Picking one of the crystals of four elements by its band gap

Which of 11 crystals of four elements has a band gap of 2.287 eV, give or take 0.090 eV? To answer this, we calculate the band gap of one candidate after another, using PBEsol in VASP. All calculations start from structures that were relaxed with PBE in a previous step.

For each candidate we already know the mean atomic mass, as listed below.

```
candidate    structure  mean atomic mass (u)
AlGaIn2N4         Pmm2                 47.80
Ge2SnTeSe2        P3m1                 91.59
ZnCdSiO4          Pmma                 38.55
ZrHf3CN3           R3m                 85.09
NbBiH2O6           R-3                 39.99
YScInN3           Imm2                 48.45
K2ReBr3Cl3         R3m                 67.83
Sc3GaB2N6           Cm                 25.85
TiAlAgRu         F-43m                 70.95
Ba2CaTi3O9        Amm2                 40.16
Na2In3Sn2Pb       Pmmm                104.38
```

Since earlier results for crystals of four elements show that those with a higher mean atomic mass mostly have a smaller band gap, we let the mean atomic mass guide our choice.

We begin the search with ZnCdSiO4, obtaining a band gap of 1.012 eV. That falls short of the target, so we move to Sc3GaB2N6, which has a lower mean atomic mass of 25.85 u. The calculation gives 2.303 eV. This matches the target of 2.287 eV, so the search stops after two runs.